Problem: at which pressure does the c-axis thermal expansion coefficient at 300 K of ZrB2 (P6/mmm) reach 5.23 ×10⁻⁶/K, within 0.04 ×10⁻⁶/K? We answer this with calculations using PBEsol in VASP. The allowed settings are 0, 2.5, 5, 7.5 and 10 GPa, and no others.

We begin at 0 GPa. The result is 5.89 ×10⁻⁶/K. The first setting lies at the end of the range. Its value is too high. So the search continues on the one side that is left, with 5 GPa. This gives 5.42 ×10⁻⁶/K.

We draw a straight line through the last two results. It meets the target near 7.0 GPa. We run at 7.5 GPa, the closest setting, and get 5.21 ×10⁻⁶/K. The result at 7.5 GPa, 5.21 ×10⁻⁶/K, is close enough to 5.23 ×10⁻⁶/K. We stop after three runs.